## Tuning the minimum direct gap of ScInSi2O7 (C2) by strain along [010] under uniaxial stress

At which strain along [010] under uniaxial stress does the minimum direct gap of ScInSi2O7 (C2) reach 3.418 eV, within 0.007 eV? Calculations with PBE in GPAW 26.7.0 answer this. Calculations can be run at 0, +1, +2 and +3 % only.

Starting at 0 % gives 3.512 eV. The result of the first run, made at an end of the range, is too high. Only settings on one side are left, and +2 % comes next, giving 3.422 eV. This meets the target within the tolerance. The search ends after two runs.